# Strain along [001] under uniaxial stress as a route to a target uniaxial stress in Ni3IrSi2Ge2 (Pm)

The strain along [001] under uniaxial stress is varied until the uniaxial stress of Ni3IrSi2Ge2 (Pm) comes to -2.088 GPa, within 0.400 GPa. The runs use r2SCAN in VASP. Only -2.4, -1.2, +1.2 and +2.4 % are possible as settings for the runs.

The first run, at -2.4 %, gives -4.315 GPa. The current result is too low, and more stretching needs more tensile stress. The search therefore continues with +1.2 %, which gives 2.020 GPa. A straight line through the last two points crosses the target at about -1.1 %. Of the available settings, -1.2 % is nearest. It gives -2.150 GPa. That meets the target within the tolerance, so the search finishes with three runs.

The table below lists every run described above, in the order in which it was made.

| strain (%) | uniaxial stress (GPa) |
|---|---|
| -2.4 | -4.315 |
| 1.2 | 2.020 |
| -1.2 | -2.150 |